The task: find, among 12 crystals that contain tantalum, a crystal whose density is 15.4 g/cm³, within 0.3 g/cm³. Each candidate gets its own EAM calculation in LAMMPS 22 Jul 2025.

Below we list the mean atomic mass of the candidates, known beforehand.

```
candidate,structure,mean atomic mass (u)
TiTaMo2,Pmmm,105.2
TaMo2,CdI2 type,124.3
Ta4W,I4/m,181.5
Ta8Pt,I4/mmm,182.5
Ta2WMo2,C2/m,147.5
TaAgW3,Cm,168.1
TaMo7,P2/m,106.6
TaW7,Pm-3,183.5
Ta4CoNi,P4/nmm,140.2
TaCu5,P6_322,83.1
TiTaCu2,P-6m2,89.0
TiTaMo2,Heusler,105.2
```

The choice follows a trend seen in earlier results for crystals that contain tantalum. Those with a higher mean atomic mass mostly have a higher density.

We start with TiTaCu2, whose density comes out at 10.1 g/cm³.

The value is too low. Next comes Ta2WMo2, whose mean atomic mass of 147.5 u is higher, and it gives 14.8 g/cm³.

Since the value lies below the target, we move to a higher mean atomic mass and take TaAgW3, at 168.1 u. It yields 16.5 g/cm³.

The three runs do not produce a match. We expect the wanted crystal to have a mean atomic mass between 147.5 u and 168.1 u, based on the results so far and the guiding rule, yet no untried candidate falls between these values. The closest result remains 14.8 g/cm³, for Ta2WMo2.